For NaSc3HgSb4 (P-43m), the share of Sb replaced by As is varied until the formation energy comes to −0.5333 eV/atom within 0.0100 eV/atom. Runs use the unnamed code with PBE. The available settings are 0, 25, 50, 75 and 100 %. Runs at other settings are not possible.

The first run, at 75 %, gives −0.4709 eV/atom.

To find the direction from a result that is too high, a second run is made at 100 %, giving −0.5304 eV/atom.

That is close enough to −0.5333 eV/atom, and no further runs are made.